The biaxial strain in the (100) plane at which the in-plane stress of Ta4Co7Cu (C2/m) reaches 2.12 GPa, within 0.30 GPa, was sought by calculations at the EAM level with LAMMPS. Calculations can be performed only at the following settings: -1, -0.5, +0.5 and +1 %.

A first calculation was made at +0.5 %, yielding 1.52 GPa.
So far the result is too low. It is known that more stretching needs more tensile stress. Accordingly, +1 % is chosen as the next setting, and 2.94 GPa is obtained.
Between +0.5 % and +1 %, which are neighbours among the available settings, the target of 2.12 GPa is passed, but neither of their results falls within the tolerance. The result closest to the target is that of +0.5 %, with 1.52 GPa. By a straight line between the two results, the target would be reached at about +0.71 %.